### Search among crystals of space group F-43m for a crystal with a prescribed mean nearest-neighbour distance

We sought which of 14 crystals of space group F-43m has a mean nearest-neighbour distance of 2.48 Å, within 0.03 Å, calculating the mean nearest-neighbour distance one candidate at a time with LDA in VASP 6.6.1. For every candidate, the mean atomic mass was available beforehand and is given below.

```
candidate	mean atomic mass (u)
Co2NiSn	74
MgGa4CdO8	39
KSrZrNbO6	41
BaNaZrTaO6	53
MgZrAlIr	84
ZrTiIrMo	107
NiCu2Sn	76
KCaHfNbO6	45
LaDyZnCd	120
InCoNiCu	74
Li2InAg	59
Li2AgSn	60
InCoCuPd	86
FeCoIrSi	84
```

Since earlier results for crystals of space group F-43m show that a higher mean atomic mass mostly goes with a larger mean nearest-neighbour distance, the candidates are chosen with this in mind. The search starts with InCoCuPd, which yields a mean nearest-neighbour distance of 2.60 Å. As the result is too high, NiCu2Sn was taken next because of its lower mean atomic mass, 76 u, and it gives 2.56 Å. The value lies above the target, and the next candidate, Co2NiSn, has a lower mean atomic mass of 74 u. It yields 2.51 Å. As this value agrees with 2.48 Å within the tolerance, this is the crystal sought, and the search ends here.